Crystals of space group Amm2 screened for a prescribed volume per atom

This section describes a search among 13 crystals of space group Amm2 for a volume per atom of 21.1 Å³, with a tolerance of 0.5 Å³. Calculations are performed with vdW-DF-C09 in SIESTA 5.4.2, one candidate at a time.

Before the search, the mean atomic mass of each candidate is already available, as shown in the following table.

```
candidate,mean atomic mass (u)
AlGaIn2Sb4,102
HfTi3CN3,47
NbMoO5,38
Al4SbAs3,57
La2Mg3Cd5,91
SrHfPt2,164
Y2Mg3Cd5,81
La2Al4Ag3Pd3,86
Mn3CuAu2Sn2,107
LaHfPt2,177
Ba3LaTaAl3O12,50
CaZn2CdO4,43
In2Cu3Sb,90
```

Earlier results for crystals of space group Amm2 show that those with a higher mean atomic mass mostly have a larger volume per atom. This is used to guide the choice of candidates. The search starts with Mn3CuAu2Sn2, which gives 16.1 Å³. The last result falls short of the target. A candidate with a higher mean atomic mass is therefore calculated: SrHfPt2 (164 u), which yields 21.0 Å³. This is within the tolerance around the target of 21.1 Å³, so this crystal is the one sought. The search is ended after two runs.